# Finding the biaxial strain in the (001) plane at which LaNbPb2O6 (Amm2) attains a chosen strain normal to the plane

This section concerns the biaxial strain in the (001) plane needed for the strain normal to the plane of LaNbPb2O6 (Amm2) to reach 1.07 %, within a tolerance of 0.20 %. I ran PBE calculations in VASP at successive settings. Calculations can be carried out only at the following settings: -1.5, -0.75, +0.75 and +1.5 %.

The first run, at +1.5 %, gave −2.05 %. The value obtained so far was too low. Since a crystal that is stretched in a plane usually gets thinner across it, I chose +0.75 % as the next setting, which gave −1.04 %. The last two runs, joined by a straight line, point to about −0.82 %. At −0.75 %, the closest available setting, I obtained 1.06 %. The value at −0.75 %, 1.06 %, satisfies the target. This required three runs altogether.

All runs described above are collected below in the order in which they were made.

\begin{tabular}{lr}
\hline
strain (\%) & normal strain (\%) \\
\hline
1.5 & -2.05 \\
0.75 & -1.04 \\
-0.75 & 1.06 \\
\hline
\end{tabular}